The aim was to find the biaxial strain in the (010) plane at which the strain normal to the plane of Si3SnO8 (Immm) reached -0.6 %, within 0.1 %. Calculations with PBE in the unnamed code were used. Runs were possible only at -3, -1.5, +1.5 and +3 %.

The first run, at +3 %, gave -1.2 %. It is known that a crystal that is stretched in a plane usually gets thinner across it. Because the current value was too low, -1.5 % was chosen next. It gave 0.7 %. From a straight line through the last two points, the target lay at about +1.6 %. A run at the nearest available setting, +1.5 %, returned -0.6 %. The tolerance was met at this point, and the search for -0.6 % was complete.